For SiGe (wurtzite), the aim is a transverse speed of sound of 3.725 km/s, within 0.006 km/s. The question is what biaxial strain in the (0001) plane gets there, and PBEsol calculations in Quantum ESPRESSO 7.5 answer it. Not every setting is open to calculation. Runs can be carried out at 0, +1.2, +2.4 and +3.6 % only.

A first calculation is made at +3.6 %. It returns 3.692 km/s.

With the first run at a limit of the range and its value too low, the remaining candidates all lie on one side. Trying +2.4 % next gives 3.728 km/s.

That meets the target within the tolerance, so no further runs are needed.